Goal: a density of 10.05 g/cm³, within 0.30 g/cm³, among 14 crystals that contain aluminium. One candidate per run, calculated with PBEsol in VASP 6.6.1.

Candidates and their known mean atomic mass:

| candidate | mean atomic mass (u) |
|---|---|
| Na2AlBS4 (I-4) | 26.5 |
| AlMoB (Cmcm) | 44.6 |
| AlInBiAs (Pmm2) | 106.4 |
| Al2Ga2As3P (P-4m2) | 56.1 |
| AlGaInBiSb4 (I-4) | 113.4 |
| AlGa3As2P2 (Cmm2) | 56.0 |
| AlCu (Fd-3m) | 45.3 |
| MnAlPt2 (Heusler) | 118.0 |
| TaAl3 (I4/mmm) | 65.5 |
| Sc2Zn2AlGaO8 (Pm) | 31.8 |
| Al2Ga (I4/mmm) | 41.2 |
| TaAl (P-3m1) | 104.0 |
| Al2SbP (Ima2) | 51.7 |
| AlB5As2P4 (Cm) | 29.6 |

Within crystals that contain aluminium, candidates with a higher mean atomic mass have mostly shown a higher density in earlier results, which directs the selection. Starting with TaAl3, the result is 6.97 g/cm³. Too low. A candidate with a higher mean atomic mass is next, TaAl (104.0 u), which gives 10.19 g/cm³. With this crystal the target 10.05 g/cm³ is met, and the search ends after two runs.